# Screening of crystals of space group Pmmm for a prescribed longitudinal speed of sound

The search covers 9 crystals of space group Pmmm, with a target longitudinal speed of sound of 6.619 km/s and a tolerance of 0.090 km/s. Calculations are made with PET-OMat-S in UPET 0.3.1, one candidate at a time. For each candidate, the known mean atomic mass is given in the following table.

```
candidate,mean atomic mass (u)
TaCoIrRu,133.29
Ti3NbSi4,43.61
La2Sn5Pb,134.82
Mn3Co2Ni7,57.79
Ta3Nb3W2,148.66
Mn2Al4NiAg,48.05
MnCoPdPt,103.84
Co2NiPd,70.74
Hf2TiTaO8,59.48
```

Earlier results for crystals of space group Pmmm show that those with a higher mean atomic mass mostly have a lower longitudinal speed of sound. This is used to guide the choice of candidates.

For Hf2TiTaO8, the first candidate, the longitudinal speed of sound comes out as 6.519 km/s. Too low. A lower mean atomic mass is chosen next, that of Mn3Co2Ni7 (57.79 u), which yields 5.724 km/s. Contrary to the rule of thumb, Mn3Co2Ni7 lies further from the target, which shows that the mean atomic mass alone does not decide. The search goes on. Since the value is too low, Ti3NbSi4 is calculated next for its lower mean atomic mass of 43.61 u. The result is 6.636 km/s. The search among the crystals ends here, since this one fulfils the condition.